Adjusting pressure to reach a chosen lattice parameter b in LaScSi2O7 (C2)

For LaScSi2O7 (C2), the lattice parameter b depends on the pressure. Runs with PBEsol in VASP 6.6.1 find the pressure that gives 8.61 Å, within 0.04 Å. Only the settings 0, 4, 8, 12 and 16 GPa can be computed.

First run at 0 GPa. Result: 8.78 Å. The value so far is too high. Since pressure usually shortens the lattice parameters, the next setting is 4 GPa. It gives 8.62 Å. The target 8.61 Å is met within the tolerance. The search ends here.